The share of Si replaced by Ge at which SiO2 (Fd-3m) has a lattice parameter a of 7.8666 Å (tolerance 0.0300 Å) is determined from a series of SevenNet-0 calculations with SevenNet. Calculations are available only at 0, 25, 50, 75 and 100 %.

At 25 %, the calculation yields 7.5849 Å. The value falls short of the target. One run does not show which way to go, so the next is at 75 %, giving 7.8486 Å. This meets the target within the tolerance. No further runs were made.